## What share of Te replaced by Se brings Ag2As2Te3S3 (Cm) to the wanted lattice parameter a

The task is to find the share of Te replaced by Se at which Ag2As2Te3S3 (Cm) has a lattice parameter a of 10.37 Å, to within 0.03 Å. The lattice parameter a is calculated with PBE in GPAW. Calculations can only be carried out at the following settings: 0, 33.3, 66.7 and 100 %.

We start at 0 %. The result is 10.92 Å. Next comes 33.3 %, which gives 10.60 Å. It is chosen because the first run, made at the extreme setting, gave a value that was too high, so only settings on the opposite side are left to try. From a straight line through the two latest points, the target should be near 57 %. At 66.7 %, the nearest possible setting, we get 10.37 Å. This is within the tolerance of the target, so the search ends here.